Using SIESTA 5.4.2 with WC, candidates from 10 films with (100) faces are calculated one by one until one has an electron affinity of 2.27 eV within 0.06 eV. All crystal structures had been relaxed with PBE before these calculations. From earlier calculations, each candidate has a known band gap:

```
candidate,crystal structure,film,band gap (eV)
In5As2P3(100),I-4m2,8.6 Å,1.06
Sr2TiSnO6(100),I4/m,8.5 Å,2.32
VPO4(100),I-4,5.2 Å,0.67
Mg2SiSnN4(100),I-4,4.7 Å,0.73
AlCuH4(100),Cmmm,5.9 Å,0.64
Cd3Hg2Te4Se(100),I-4m2,4.6 Å,1.72
LaClO(100),P4/nmm,4.1 Å,4.69
VMnO4(100),Pmn2_1,8.6 Å,0.25
PdSeS(100),Pca2_1,8.8 Å,0.63
ZrHfO4(100),P2_1,5.1 Å,3.41
```

The choice is guided by earlier results for films with (100) faces: where the band gap is larger, the electron affinity is mostly smaller. A first calculation, for Mg2SiSnN4(100), returns 3.58 eV. Since the result exceeds the target, ZrHfO4(100) follows, with a larger band gap of 3.41 eV, and yields 3.79 eV. This time the rule fails: ZrHfO4(100) moves away from the target, so more than band gap is at play. The search proceeds. Since the result exceeds the target, LaClO(100) follows, with a larger band gap of 4.69 eV, and yields 2.31 eV. This is the crystal that was looked for. It meets 2.27 eV, and the search needed three runs.